The aim here is to find the share of Ge replaced by Sb for which SiGe2 (I-4m2) has a distance to the site's neighbours of 2.4112 Å, to within 0.0100 Å. Calculations were carried out with GPAW at the PBEsol level. Runs are available at 0, 5, 12.5 and 25 % and at no other settings.

The initial setting of 5 % results in 2.5907 Å.

The value exceeds the target. To establish the direction of change, we ran a second calculation at 0 %, which yields 2.4144 Å.

With 2.4144 Å at 0 %, the target of 2.4112 Å is reached. The search took two runs.